**Finding the pressure that gives NaCNO (R3m) its target change in volume per atom**

We want the pressure at which the change in volume per atom of NaCNO (R3m) comes to -21.0 %, give or take 0.6 %. Calculations with PBEsol in VASP should tell us. The settings available for runs are 2.5, 5, 7.5 and 10 GPa, and only those.

Starting point: 5 GPa, which gives -13.5 %. Too high so far. One run is not enough to know which way to go, so a second one at 2.5 GPa follows, giving -8.1 %. The straight line through the two most recent runs hits the target around 8.5 GPa. At 7.5 GPa, the nearest available setting, we get -17.5 %. From the last two runs, a linear estimate lands at about 9.4 GPa. The closest setting we can use is 10 GPa. Result: -20.8 %. The search ends here, since this is within the tolerance. Total: four runs.